The question here is at which biaxial strain in the (0001) plane the elastic constant C11 of GaBPN (P3m1) reaches 400 GPa, within 7 GPa, and we answer it with PBEsol calculations in Quantum ESPRESSO. What we have to work with is a fixed set of settings, namely -3, -1.5, 0, +1.5 and +3 %.

The first run is at 0 %, and it comes out at 352 GPa.

The value falls short, and with only one point we don't know which way to go. A second run at −1.5 % gives 385 GPa.

The step was in the right direction but too small. At −3 %, further on, we get 418 GPa.

Neither neighbouring setting does the job. The result for −3 % and the one for −1.5 % bracket the target of 400 GPa, but both are outside the tolerance, so the search stops without a match. The nearer one is −1.5 %, at 385 GPa, and interpolating linearly between them puts the target at about −2.2 %.